### Screening bismuth-doped crystals for a given change in volume per atom

This section identifies which of 12 bismuth-doped crystals reaches a change in volume per atom of 1.8 % to within 0.1 %. Each candidate is calculated in turn with PBEsol in the unnamed code. The distance to the site's neighbours of each candidate is known from earlier calculations and is listed below.

```
candidate   crystal structure                      defect  mean distance to neighbours (Å)
Mg2Si            antifluorite  Bi-doped, cell of 48 atoms                           2.9366
Ni3Si              Cu3Au type  Bi-doped, cell of 32 atoms                           2.5848
WSi2                   I4/mmm  Bi-doped, cell of 48 atoms                           2.7358
FeCo                CsCl type  Bi-doped, cell of 32 atoms                           2.5645
Cu2HgSnTe4              I-42m  Bi-doped, cell of 32 atoms                           2.9612
Si5Ge6Pb                 P3m1  Bi-doped, cell of 36 atoms                           2.8586
FeNi3              Cu3Au type  Bi-doped, cell of 32 atoms                           2.6156
UOs2Si2                I4/mmm  Bi-doped, cell of 40 atoms                           2.6309
Zr4HfN4                  I4/m  Bi-doped, cell of 36 atoms                           2.4597
Pt                        fcc  Bi-doped, cell of 27 atoms                           2.8150
W                         bcc  Bi-doped, cell of 32 atoms                           2.8248
Zr3SiGe2N8               Imm2  Bi-doped, cell of 28 atoms                           2.3337
```

For bismuth-doped crystals, earlier results indicate that the change in volume per atom is mostly smaller where the distance to the site's neighbours is larger. This trend guides the search. Bi-doped WSi2 is calculated first and gives a change in volume per atom of 2.1 %. The value is too high. We therefore turn to Bi-doped Pt, whose distance to the site's neighbours is larger at 2.8150 Å, and obtain 2.0 %. This is above the target, so a crystal with a larger distance to the site's neighbours is next: Bi-doped Si5Ge6Pb, with 2.8586 Å. It gives 1.8 %. The search is thus complete after three runs, with this crystal as the result.